There are 8 crystals of space group I-42m to choose from, and the goal is an effective electron mass of 0.121 mₑ within 0.004 mₑ. Candidates are calculated in turn with PBEsol in the unnamed plane-wave code. For each candidate, the band gap from earlier calculations is as follows.

```
candidate   band gap (eV)
Mg2GaAuS4           1.401
Mg2AlAgS4           2.326
Ca2GaAgSe4          1.277
GaCd2AgS4           0.891
MgCd2HgS4           1.124
Mg2GaAgS4           2.039
Mg2InAgS4           1.620
Mg2ZnHgTe4          1.013
```

Earlier results for crystals of space group I-42m show that those with a larger band gap mostly have a larger effective electron mass. That guides the choice of the next candidate.

First up is Mg2GaAgS4. Its effective electron mass comes out at 0.211 mₑ.

Too high. The next candidate is MgCd2HgS4, whose band gap is smaller at 1.124 eV, and it gives 0.139 mₑ.

A linear estimate from the last two points places the target near a band gap of 0.895 eV. The nearest candidate left is GaCd2AgS4 (0.891 eV), which gives 0.121 mₑ.

That is within the tolerance, so this crystal is the one being looked for.